### Finding the biaxial strain in the (0001) plane that gives AgSbTeSe (P3m1) the right density

The aim here is to find the biaxial strain in the (0001) plane at which the density of AgSbTeSe (P3m1) reaches 6.54 g/cm³, within 0.01 g/cm³. Calculations with PBE in CP2K 2026.2 provide the answer. Runs are available at -2, -1, 0, +1 and +2 % and at no other settings.

At 0 %, the opening run comes out at 6.64 g/cm³. So far the result is too high. Physics offers a guide here: stretching a crystal usually lowers its density. Following that hint, the next run uses +2 % and yields 6.52 g/cm³. As the target sits between the results at 0 % and +2 %, the setting +1 % in between is tried next. The result is 6.58 g/cm³. No available setting delivers the target of 6.54 g/cm³ within the tolerance. It lies between the results of the neighbouring settings +1 % and +2 %, of which +2 % is closer at 6.52 g/cm³. Drawing a straight line between those two results suggests the target would be met at around +1.7 %.

The following table brings all of the runs together, keeping the order in which they were done.

```
strain (%)  density (g/cm³)
0                      6.64
2                      6.52
1                      6.58
```